**Search over strain along [1-100] under uniaxial stress for a target mean nearest-neighbour distance in Ge2Sb2Te5 (P-3m1)**

The aim is to find the strain along [1-100] under uniaxial stress for which Ge2Sb2Te5 (P-3m1) has a mean nearest-neighbour distance of 3.043 Å, with a tolerance of 0.001 Å. Each run is a calculation with rVV10 in the unnamed plane-wave code. Keep in mind that runs exist for -2.4, -1.6, -0.8 and 0 % only.

Starting at -1.6 %, we obtain 3.026 Å.

The value so far is too low. Since stretching a crystal usually moves its atoms apart, the next run moves to -0.8 %, which gives 3.034 Å.

The last two runs, joined by a straight line, point to about +0.10 %. The nearest available setting is 0 %. It gives 3.043 Å.

Since this is within the tolerance, the search is complete.